Density of CoRuMo2Si2 (Pmmm) as a function of biaxial strain in the (001) plane

The aim was to find the biaxial strain in the (001) plane at which the density of CoRuMo2Si2 (Pmmm) reached 7.13 g/cm³, within 0.02 g/cm³. This was answered with PBE calculations in Quantum ESPRESSO 7.5. No runs were possible between or beyond the listed settings, which were -2.4, -1.2, 0, +1.2 and +2.4 %.

The first run, at 0 %, gave 7.31 g/cm³.

So far the value had been too high. It is known that stretching a crystal usually lowers its density. On that basis +2.4 % was chosen next, and it gave 7.14 g/cm³.

That met the target of 7.13 g/cm³ within the tolerance, so the search stopped.